Calculations with r2SCAN+D3(BJ) in the unnamed plane-wave code are used to find the biaxial strain in the (001) plane at which the volume per atom of ZrTiSe4 (P2/m) comes to 22.5 Å³, allowing a deviation of 0.1 Å³. Only the settings -3, -2, -1 and 0 % are accessible to calculation.

At -2 %, the starting point, the result is 22.9 Å³. The next run uses -3 % and gives 22.5 Å³. This setting was chosen because the value so far was too high, and stretching a crystal usually gives it more volume. This result agrees with the target of 22.5 Å³ within the tolerance, and the search ends after two runs.